## Searching among crystals that contain germanium for a given maximum zone-centre phonon frequency without LO shift

To find which of 16 crystals that contain germanium has a maximum zone-centre phonon frequency without LO shift of 913.8 cm⁻¹ within 30.0 cm⁻¹, candidates are calculated one at a time with PBEsol in VASP 6.6.1. Earlier calculations provide the mean nearest-neighbour distance for all candidates, shown in the table.

```
candidate	mean nearest-neighbour distance (Å)
Mg2Ge (P4/nmm)	2.70
TaRuGe2 (Heusler)	2.69
TiZn2GeO6 (R3)	1.90
Zr4PdPt3Ge4 (P-43m)	2.65
Pd6SiGe2 (P-6)	2.48
Ti2SiGe (P-6m2)	2.57
K2BaGeO4 (I-4)	2.10
Si2GeN4 (Imma)	1.83
Si3Ge2SnN8 (Pm)	1.78
GeSn2N4 (R3m)	2.02
PdPtGe (Amm2)	2.50
In4GeP2Te (I-42m)	2.62
Si7Ge (Pmm2)	2.36
SiGe5 (I-4m2)	2.43
SrAlGeH (P3m1)	2.12
Ca3GeN (Pm-3m)	2.58
```

Among crystals that contain germanium, a larger mean nearest-neighbour distance has mostly gone with a lower maximum zone-centre phonon frequency without LO shift in earlier results, and the search uses this as a guide.

The calculation for Ca3GeN, the first candidate, gives 348.2 cm⁻¹. To bring the value up, a crystal with a smaller mean nearest-neighbour distance is chosen: GeSn2N4, at 2.02 Å. It gives 786.7 cm⁻¹. A straight line through the last two results puts the target at a mean nearest-neighbour distance of about 1.86 Å. Among the crystals left, Si2GeN4 comes nearest, at 1.83 Å, and gives 902.6 cm⁻¹. That matches the target of 913.8 cm⁻¹, and the search stops with this crystal.